Finding the pressure that gives Cs2Ge2Br3Cl3 (Cm) the lattice parameter a we want

The question here is at which pressure the lattice parameter a of Cs2Ge2Br3Cl3 (Cm) reaches 7.53 Å, within 0.01 Å. We'll answer it with PBEsol calculations in Quantum ESPRESSO. The runs are limited to 0, 0.5, 1 and 2 GPa, with nothing in between.

Our first run is at 0 GPa, and it comes out at 7.66 Å. So far the result is too high. The physics helps here: pressure usually shortens the lattice parameters. Following that, we pick 1 GPa, which comes out at 7.53 Å. That's within the tolerance of the target, so we can stop here.